A search was made for the shear strain between [0001] and [11-20] at which the band gap of Al4C3 (R-3m) equals 1.58 eV to within 0.01 eV, using r2SCAN as implemented in the unnamed code. Calculations are available only at 0, +1.8, +3.6 and +5.4 %, so the search is confined to these settings.

At +3.6 %, the initial run yields 1.63 eV. Since the value exceeds the target and one run gives no indication of direction, the next calculation is placed at +5.4 %, yielding 1.58 eV. That result falls within the tolerance, which brought the search to an end.